## Biaxial strain in the (100) plane and the mean nearest-neighbour distance of Sr2TiVO6 (P4/mmm)

We seek the biaxial strain in the (100) plane at which Sr2TiVO6 (P4/mmm) has a mean nearest-neighbour distance of 2.1254 Å, within 0.0005 Å. The answer comes from MACE-MPA-0 calculations in MACE. The available settings are -0.8, 0, +0.8 and +1.6 %. No others can be used.

We start at 0 %. The result is 2.1221 Å. The value so far is too low. It is known that stretching a crystal usually moves its atoms apart. The next run therefore used +1.6 % and gave 2.1255 Å. This is close enough to the target of 2.1254 Å. The search stops here.